**Band gap of BN (Fmm2) as a function of strain along [100] under uniaxial stress**

At which strain along [100] under uniaxial stress does BN (Fmm2) attain a band gap of 3.89 eV, to within 0.01 eV? This was determined from r2SCAN+rVV10 calculations performed with VASP 6.6.1. Calculations are available only at the following settings: -2.4, -1.2, 0, +1.2 and +2.4 %.

The first setting, −2.4 %, gives a value of 3.76 eV. A value below the target at the limiting setting restricted the search to the settings on the opposite side. Accordingly, −1.2 % was chosen for the second run, and it gave 3.82 eV. Drawing a straight line through the two most recent runs gives an estimate of about +0.2 %. The nearest setting available is 0 %, which yields 3.86 eV. The straight line through the last two points meets the target at roughly +0.9 %. We therefore ran +1.2 %, the nearest available setting, and obtained 3.89 eV. The tolerance is thus satisfied, and the search terminates after four runs.

For reference, all calculations are collected below in the sequence in which they were carried out.

| strain (%) | band gap (eV) |
|---|---|
| −2.4 | 3.76 |
| −1.2 | 3.82 |
| 0 | 3.86 |
| 1.2 | 3.89 |